We want the pressure at which ZnCu2PbSe4 (I-4) has a lattice parameter c of 11.34 Å, to within 0.02 Å. The runs below use HSE06 in the unnamed plane-wave code. Only the settings 0, 2, 4 and 6 GPa can be used here, so any value in between has to be judged from these runs.

The first run, at 0 GPa, gives 11.57 Å. At this point the result is too high. It is known that pressure usually shortens the lattice parameters. Following that, the next run uses 2 GPa, and the value there is 11.44 Å. Drawing a straight line through the last two results, the target falls at about 3.5 GPa. The nearest setting we can use is 4 GPa. It gives 11.34 Å. This is acceptably close to the target of 11.34 Å, so the search is complete.

The table below lists all runs described above, in the order in which they were made.

```
pressure (GPa)	c (Å)
0	11.57
2	11.44
4	11.34
```